Which shear strain between [0001] and [11-20] brings the maximum zone-centre phonon frequency without LO shift of Y2O3 (P-3m1) to 517 cm⁻¹, give or take 1 cm⁻¹? The calculations below, done with PBEsol in the unnamed plane-wave code, settle it. The available runs are at 0, +1.8, +3.6 and +5.4 %, and computing at any other setting was not possible.

A first run at 0 % yields 503 cm⁻¹. With the first run at the end of the range already too low, the search could only move one way. Running +1.8 % gave 507 cm⁻¹. Drawing a straight line through the last two points puts the target near +6.3 %. At +5.4 %, the closest setting available, the result is 517 cm⁻¹. That is within tolerance of the target, so the search stops here.

Below is each run mentioned above, listed in the order it was made.

```
strain (%),"max. phonon at Γ, no LO shift (cm⁻¹)"
0,503
1.8,507
5.4,517
```